Finding the pressure at which SnO2 (rutile) reaches a target density

At which pressure does the density of SnO2 (rutile) come to 7.122 g/cm³, within 0.010 g/cm³? This is determined with LDA in ABINIT. Runs exist for 0, 1.5, 3 and 6 GPa and for no other setting.

Starting at 0 GPa, the result is 7.017 g/cm³. The value so far is too low. Since pressure raises the density, the next setting is 3 GPa, which gives 7.117 g/cm³. The result matches the target of 7.122 g/cm³ within tolerance, and no further runs are needed.